The target was a volume per atom of 20.37 Å³ for Li2Sb2Te3O3 (R3), with a tolerance of 0.02 Å³, and the setting to find was the strain along [0001] under uniaxial stress. All runs used PBEsol in VASP 6.6.1. The set of settings open to calculation was -3, -2, -1 and 0 %, and nothing else.

Starting at 0 %, I got 20.59 Å³. Since stretching a crystal usually gives it more volume and the current value was too high, the next run went to −2 %. That run gave 20.38 Å³. That was within the tolerance of the target, so the search stopped there.